The share of Sb replaced by P giving AlGaSbAs (P3m1) a lattice parameter a of 4.0700 Å (within 0.0100 Å) is sought. Each run uses MACE-MPA-0+D3(BJ) in MACE 0.3.16. Runs are available only at 0, 33.3, 66.7 and 100 %.

Start at 100 %. Result: 3.9280 Å.

Result of the first run is below the target. That run already sat at the limit of the range, so the search can only move one way. 66.7 % gives 4.0037 Å.

From a linear fit to the last two runs, target near 38 %. Closest setting 33.3 % gives 4.0755 Å.

This is within the tolerance around the target of 4.0700 Å, so the search ends here after three runs.